For Cr3Fe3Sn2 (P-6m2) we search for the strain along [0001] under uniaxial stress that gives a mean nearest-neighbour distance of 2.4755 Å within 0.0008 Å. Each run is a PBE calculation in VASP 6.6.1. Runs are possible only at -2, -1, 0, +1 and +2 %.

A first calculation at 0 % yields 2.4713 Å. Too low, but one point says nothing about the direction. A second run at −2 % gives 2.4795 Å. A linear estimate from the last two runs points to about −1.0 %. We run at the closest available setting, −1 %, and get 2.4757 Å. This is close enough to the target of 2.4755 Å, and the search stops after three runs.